# Setting the in-plane stress of Ni2SiGe (Pmc2_1) by adjusting the biaxial strain in the (001) plane

We want the biaxial strain in the (001) plane at which Ni2SiGe (Pmc2_1) has an in-plane stress of −1.935 GPa, give or take 0.400 GPa, and find it with rev-vdW-DF2 in CP2K 2026.2. The set of possible runs is fixed: -2.4, -1.2, +1.2 and +2.4 %.

At −2.4 %, the first value obtained is −4.260 GPa. The value so far is too low. Since more stretching needs more tensile stress, the next run moves to −1.2 %, which gives −1.910 GPa. That is within the tolerance, and the search is complete. An interpolation between the runs puts exactly −1.935 GPa at roughly −1.21 %.